Films with (010) faces: locating a target ionisation energy

The target is an ionisation energy of 5.883 eV, within 0.050 eV, among 9 films with (010) faces. Each candidate is calculated in turn with PBE, using VASP. From earlier calculations, the mean nearest-neighbour distance of every candidate is already known:

| candidate | crystal structure | film | mean nearest-neighbour distance (Å) |
|---|---|---|---|
| AlGaIn2N4(010) | Cm | 5.0 Å | 1.938 |
| Mg2ZnO3(010) | Immm | 8.5 Å | 2.118 |
| Si2GeN4(010) | P2_1/m | 7.5 Å | 1.715 |
| In3AsP2(010) | Imm2 | 19.2 Å | 2.584 |
| BiSbO4(010) | Cmmm | 7.4 Å | 2.063 |
| CaMgC4(010) | Cm | 5.5 Å | 1.599 |
| Bi4AsTe4I(010) | C2/m | 8.7 Å | 2.910 |
| Al2Ga2AsP3(010) | Cm | 9.8 Å | 2.367 |
| YNbO4(010) | C2/c | 11.1 Å | 1.938 |

In earlier results for films with (010) faces, crystals whose mean nearest-neighbour distance is larger mostly had a lower ionisation energy. The search follows this rule within the family.

For Al2Ga2AsP3(010), the first candidate, the calculation gives 5.508 eV. The value is below the target. A candidate with a smaller mean nearest-neighbour distance, Mg2ZnO3(010) at 2.118 Å, gives 5.046 eV. Mg2ZnO3(010) does not follow the rule of thumb: its result lies further from the target. The mean nearest-neighbour distance is only part of the picture. Since the result falls short of the target, CaMgC4(010) follows, its mean nearest-neighbour distance being smaller at 1.599 Å. The result is 5.874 eV. Here the crystal that was looked for is found, and no further candidates are needed.